Which pressure gives FeSbO2F2 (C2/c) the wanted band gap

Target: a band gap of 0.264 eV, within 0.010 eV, for FeSbO2F2 (C2/c). Setting varied: pressure. Method: LDA in GPAW with local orbitals. The crystal structures were relaxed beforehand with r2SCAN. Only the settings 0, 2, 4 and 6 GPa can be computed.

The search starts at 0 GPa, which gives 0.365 eV. Starting from an end of the range gave a value that was too high. All remaining settings lie on one side, and 2 GPa is next. The result is 0.290 eV. The last step went the right way but not far enough. The next run, further on at 6 GPa, gives 0.165 eV. The target lies between the results at 2 GPa and 6 GPa, so the next run is at 4 GPa. It gives 0.224 eV. No available setting reaches 0.264 eV within tolerance. The target lies between the results for 2 GPa and 4 GPa, and 2 GPa is the closer, at 0.290 eV. A linear estimate places the target at about 2.8 GPa.